### Locating the biaxial strain in the (001) plane that gives BaSrZr2O6 (P4/mmm) a chosen volume per atom

This brief seeks the biaxial strain in the (001) plane that brings the volume per atom of BaSrZr2O6 (P4/mmm) to 15.45 Å³ within 0.04 Å³, using PET-OMat-S+D3(BJ) in UPET. The available settings are limited to 0, +1.2, +2.4 and +3.6 %.

Starting at 0 % gives 14.61 Å³. The value so far is too low. Since stretching a crystal usually gives it more volume, the next setting is +1.2 %, which gives 14.88 Å³. From the last two runs, a linear estimate places the target at roughly +3.7 %. The run at +3.6 %, the nearest setting, yields 15.43 Å³. That meets the target of 15.45 Å³ within the tolerance, and the search stops after three runs.